Which pressure gives Cs2IF (R-3m) a static permittivity of 6.03, within 0.07? Runs with PBE in VASP settle it. The available settings are 0, 1.5, 3, 4.5 and 6 GPa, and no others can be run.

Starting at 0 GPa gives 11.20. Starting at the extreme setting left a value that is too high. Every remaining setting lies on one side. The next run uses 3 GPa and gives 6.38. Right direction, too short a step. The next run goes on to 6 GPa and gives 5.89. A linear estimate from the last two runs puts the target near 5.1 GPa. The closest setting, 4.5 GPa, gives 6.06. This meets the target of 6.03 within the tolerance, and the search ends after four runs.